### The band gap across crystals of four elements and the crystal closest to a target

We search 10 crystals of four elements for a band gap of 2.1 eV, within 0.2 eV, calculating one candidate after another with PBE+D3(BJ) in SIESTA 5.4.2. The crystal structures were relaxed beforehand with PBEsol, a different method from the one used here.

Listed below is the known mean atomic mass for each of the candidates.

| candidate | mean atomic mass (u) |
|---|---|
| MgZn2Te2Se (Imm2) | 81.5 |
| MgZnSn2O6 (R3) | 42.3 |
| MgZnSi2O6 (R3) | 24.2 |
| SiGeN2O (Cc) | 28.9 |
| GaIn2SbAs2 (Imm2) | 95.2 |
| SrGaSiH (P3m1) | 46.6 |
| La2AlGaO6 (P4/mbm) | 47.1 |
| Cs2SnPbCl6 (P4/mmm) | 80.4 |
| La8Se3S5O4 (P1) | 78.6 |
| Al2Ga3Sb2As3 (R3m) | 73.1 |

In earlier results for crystals of four elements, the band gap was mostly smaller where the mean atomic mass was higher. This tells us which candidate to try next.

1. For Cs2SnPbCl6, the first candidate, the band gap is 1.2 eV.
2. That is too low, so the next pick has a lower mean atomic mass: La8Se3S5O4, at 78.6 u. It gives 2.1 eV.

This is the crystal we were after, found after two runs.